**Search over strain along [1-100] under uniaxial stress for a chosen minimum direct gap of Sc2GaInO6 (R3)**

At which strain along [1-100] under uniaxial stress does the minimum direct gap of Sc2GaInO6 (R3) come to 3.925 eV, within 0.007 eV? This was determined from r2SCAN calculations in the unnamed code. Apart from -1.5, 0, +1.5 and +3 %, no settings are accessible to the runs.

The initial run was done at 0 % and yields 3.982 eV. This is too high, and from one run the direction to go is not known, so a second run is made at +1.5 %. It gives 3.925 eV. The result is close enough to the target of 3.925 eV, and two runs were needed in total.